Goal: find the biaxial strain in the (001) plane at which the minimum direct gap of CsPbI3 (P4/mbm) reaches 1.079 eV, within 0.020 eV. We run PBEsol calculations in Quantum ESPRESSO 7.5. We can run the calculations only at -4.5, -3, -1.5 and 0 %.

The run at 0 % gives 1.324 eV. Since the first run already uses an extreme setting and its value is too high, the search can only move one way. −1.5 % is next and gives 1.210 eV. Drawing a straight line through the last two points puts the target near −3.2 %. At −3 %, the nearest option, we obtain 1.073 eV. The value is close enough to 1.079 eV, so the search closes after three runs.

Below, every run from this note appears in the order of execution.

```json
[
  {"strain (%)": 0, "minimum direct gap (eV)": 1.324},
  {"strain (%)": -1.5, "minimum direct gap (eV)": 1.210},
  {"strain (%)": -3, "minimum direct gap (eV)": 1.073}
]
```